This entry records a search for the biaxial strain in the (001) plane at which YNiBi (half-Heusler) has a volume per atom of 22.380 Å³, to within 0.070 Å³. All runs use r2SCAN in VASP 6.6.1. Calculations could be carried out only at the following settings: -2, -1, 0, +1 and +2 %.

The initial run at -1 % returned 22.024 Å³. The present result is too low, and because stretching a crystal usually gives it more volume, the appropriate side of the range is clear. The next run, at +1 %, returned 22.715 Å³.

According to a linear estimate based on the last two runs, the target lies at about 0.0 %. The nearest possible setting is 0 %, and it gave 22.365 Å³. This result falls within the accepted tolerance around the target of 22.380 Å³. No further setting was tested.